Let's find which of 10 films that contain hydrogen reaches an ionisation energy of 5.3 eV, within 0.1 eV. The ionisation energy of each candidate comes from PBE in Quantum ESPRESSO 7.5, one at a time. Just so it's clear, the relaxation of the structures was done earlier, with PBEsol. So before starting, here is the band gap of each candidate, as found in earlier calculations.

<table>
<tr><th>candidate</th><th>crystal structure</th><th>film</th><th>band gap (eV)</th></tr>
<tr><td>SrH2(001)</td><td>–</td><td>14 Å, H at the surface</td><td>2.99</td></tr>
<tr><td>Cs2HF(11-20)</td><td>R-3m</td><td>8.6 Å</td><td>2.30</td></tr>
<tr><td>Si3GeH(010)</td><td>–</td><td>13 Å, H-capped, H at the surface</td><td>0.61</td></tr>
<tr><td>Sr4H7Cl(001)</td><td>–</td><td>14 Å, Cl at the surface</td><td>3.27</td></tr>
<tr><td>Ba2PtH6(110)</td><td>Cmce</td><td>10.9 Å</td><td>2.05</td></tr>
<tr><td>Na4H2BrCl(11-20)</td><td>–</td><td>7 Å, Br at the surface</td><td>3.33</td></tr>
<tr><td>Na2HCl(11-20)</td><td>–</td><td>7 Å, Cl at the surface</td><td>3.33</td></tr>
<tr><td>BaH2(001)</td><td>Pnma</td><td>3.9 Å</td><td>2.48</td></tr>
<tr><td>Sr4H7Br(001)</td><td>–</td><td>14 Å, Br at the surface</td><td>3.28</td></tr>
<tr><td>Ca2OsH6(111)</td><td>Fm-3m</td><td>12.4 Å</td><td>2.63</td></tr>
</table>

Among films that contain hydrogen, a larger band gap has mostly gone with a higher ionisation energy in earlier results, so we can use the band gap as a guide.

First we calculate Sr4H7Br(001). The result is 5.9 eV. The value is above the target, so we move to Ca2OsH6(111), with its smaller band gap of 2.63 eV. It gives 3.8 eV. Using a straight line through the two latest results, we'd want a band gap of about 3.09 eV. Among those left, SrH2(001) is nearest at 2.99 eV, and its result is 4.2 eV. The result is below the target, so we pick a crystal with a larger band gap, namely Sr4H7Cl(001) at 3.27 eV, and get 5.6 eV. So where does that leave us? Going by the results so far and the rule we used to steer the search, the crystal we want should have a band gap somewhere between 2.99 eV and 3.27 eV. None of the candidates we haven't tried yet falls in that window. The closest we got was Sr4H7Cl(001), at 5.6 eV, so after four runs this is where the search ends without a match.